At which biaxial strain in the (0001) plane does TaNbTe2S2 (P-6m2) have a density of 7.93 g/cm³, within 0.02 g/cm³? Calculations with PBE+D3(BJ) in VASP provide the answer. It is worth keeping in mind that the runs are limited to a fixed set of settings, namely -3, -1.5, 0, +1.5 and +3 %.

Our first run is at 0 %. It gives 7.77 g/cm³.

As stretching a crystal usually lowers its density, and the present value is too low, the search moves towards -1.5 %. With this setting we obtain 7.90 g/cm³.

The last step went the right way but not far enough, so the next run is at -3 %, further on. It gives 7.94 g/cm³.

With this value inside the tolerance, the search is complete after three runs.